We search 10 crystals of space group R-3m that contain nitrogen for a minimum optical phonon frequency of 175 cm⁻¹, allowing a tolerance of 4 cm⁻¹. Each candidate is treated individually with SIESTA at the LDA level.

For each candidate, the volume per atom has been determined in earlier calculations. These values are collected below.

```json
[
  {"candidate": "YAlN2", "volume per atom (Å³)": 11.10},
  {"candidate": "In2CN", "volume per atom (Å³)": 12.99},
  {"candidate": "SrHfN2", "volume per atom (Å³)": 13.66},
  {"candidate": "BaZrN2", "volume per atom (Å³)": 15.33},
  {"candidate": "YGaN2", "volume per atom (Å³)": 11.60},
  {"candidate": "ZrPbN2", "volume per atom (Å³)": 14.34},
  {"candidate": "ScInN2", "volume per atom (Å³)": 11.66},
  {"candidate": "CaZrN2", "volume per atom (Å³)": 12.76},
  {"candidate": "CdGeN2", "volume per atom (Å³)": 15.50},
  {"candidate": "CdCN2", "volume per atom (Å³)": 12.67}
]
```

As earlier results for crystals of space group R-3m that contain nitrogen show, candidates whose volume per atom is larger usually have a minimum optical phonon frequency that is lower. The search is steered by this trend.

The initial candidate, In2CN, returns a minimum optical phonon frequency of 115 cm⁻¹. This result is too low, so a crystal with a smaller volume per atom is chosen next: YAlN2, with a volume per atom of 11.10 Å³. It gives 175 cm⁻¹. This identifies the crystal sought, and no further candidates need to be examined.